**Finding the thickness of a film with (001) faces that gives NiAs2 (Pnnm) a chosen work function**

This section determines the thickness of a film with (001) faces that brings the work function of NiAs2 (Pnnm) to 5.14 eV within 0.01 eV. The calculations use PBEsol in VASP. The setting must come from the list 3.6, 5.4, 7.1 and 8.9 Å, as these are the only values at which a run is possible.

We begin at 7.1 Å and obtain 4.90 eV.

The value falls short of the target, and one point alone gives no direction. We therefore run at 3.6 Å and find 5.14 eV. With this value inside the tolerance, the search stops. It takes two runs in all.